This search covers 16 crystals that contain nickel. The goal is a density of 4.08 g/cm³, within 0.40 g/cm³. Candidates are calculated one at a time with PET-OMAD-S in UPET 0.3.1.

We already have the mean atomic mass of each candidate. The table shows these values.

```
candidate,structure,mean atomic mass (u)
Ni8Si3Ge,Pm,52.20
Ni2Pd3PtSi3,Amm2,79.55
HfNi2Sn,Heusler,103.65
CoNiMoSi3,R3m,49.64
Ni4B3,C2/c,38.17
Ni3Pb,Cu3Au type,95.82
NiAu3,Cu3Au type,162.40
NiBiO3,R3c,63.13
NiPtRu2,P2/m,113.98
TiNi2RuSi8,Cmmm,40.92
NiPdSi2,P2_1,55.32
Cs2Ni3P2I2,Fmm2,84.18
NiCu8Ag6Pt,Pm,88.09
BaNi2P2,I4/mmm,63.33
Al3Ni,P-6m2,34.91
Al2NiCu,R3m,44.05
```

We know something about crystals that contain nickel from earlier results. Their mean atomic mass and density mostly rise together. So a candidate with a higher mean atomic mass likely has a higher density.

We start with HfNi2Sn. The result is 11.54 g/cm³. Too high. We move to a lower mean atomic mass and choose Al3Ni (34.91 u). The result is 4.09 g/cm³. The result is close enough to the target. This crystal is the answer.